This section describes a search among 12 crystals of space group P4/nmm for a volume per atom of 19.115 Å³ (tolerance 0.400 Å³). Candidates were calculated sequentially with PBEsol in VASP. Known values of mean atomic mass for the candidates are collected in the table below.

```
candidate  mean atomic mass (u)
MgMnGe                     50.6
ZrAgSiAs                   75.5
CuAgSe                     83.5
TiRh                       75.4
CsLiCl2                    52.7
YCdPt2P                   124.5
AlNi                       42.8
NiAgPdSn                   97.9
MgCuP                      39.6
SrHCl                      41.4
CeAgSb2                   122.9
YPt2PbP                   143.4
```

For crystals of space group P4/nmm, earlier calculations indicate that the volume per atom is mostly larger where the mean atomic mass is higher. This relation informed the order in which candidates were examined. The calculation for ZrAgSiAs, the first candidate, gives 17.342 Å³. The value lies below the target. The next candidate, CuAgSe, has a higher mean atomic mass of 83.5 u and yields 16.854 Å³. Contrary to the expected trend, CuAgSe moves the result away from the target, so the mean atomic mass cannot be the sole guide. Since the result is too low, a candidate with a higher mean atomic mass was selected, namely NiAgPdSn (97.9 u), which gives 15.214 Å³. That NiAgPdSn lies further from the target than expected shows that the mean atomic mass is not all that matters. Since the result is too low, a candidate with a higher mean atomic mass was selected, namely YCdPt2P (124.5 u), which gives 19.004 Å³. This is the crystal sought, identified after four runs.